We search for the biaxial strain in the (0001) plane that brings the band gap of Zn2CdSeS2 (P3m1) to 1.02 eV within 0.01 eV, using PBE+D3(BJ) in SIESTA. The crystal structures come from an earlier relaxation with PBEsol. We can run calculations only at -2.4, -1.2, 0, +1.2 and +2.4 %.

We start at 0 % and obtain 0.94 eV.

Too low. Since one point does not fix the direction, a second run at +2.4 % follows and yields 1.01 eV.

This is close enough to 1.02 eV to meet the tolerance, so no further runs follow.